Crystals that contain nickel: picking a crystal with the desired density

There are 11 crystals that contain nickel to choose from, and the goal is a density of 6.26 g/cm³ within 0.20 g/cm³. Candidates are calculated in turn with r2SCAN in the unnamed plane-wave code. The mean atomic mass is already known for every candidate and is listed below.

```
candidate    structure  mean atomic mass (u)
Al2Ni5Cu        I4/mmm                 51.37
Ta2Al8NiCu      P4/mmm                 58.33
Hf3Ni4Si            Pm                 99.79
V7Ni            I4/mmm                 51.91
Al4Fe2CoNi      P4/mmm                 42.16
CoNi2Si6        I4/mmm                 38.31
NiPtSiGe        Pmn2_1                 88.62
SrNiSO2           Cmcm                 42.07
NiIr3Si2Ge2       Fmm2                104.60
SrNiO3          P6_3mc                 38.86
NbNi3         P6_3/mmc                 67.25
```

For crystals that contain nickel, earlier results link a higher mean atomic mass to a higher density in most cases. This is used to pick the next candidate.

For V7Ni, the first candidate, the result is 6.73 g/cm³. The result is above the target, so I moved to a crystal with a lower mean atomic mass, namely Al4Fe2CoNi at 42.16 u. It gives 6.13 g/cm³. That matches the target within the tolerance, so the search stops with this crystal.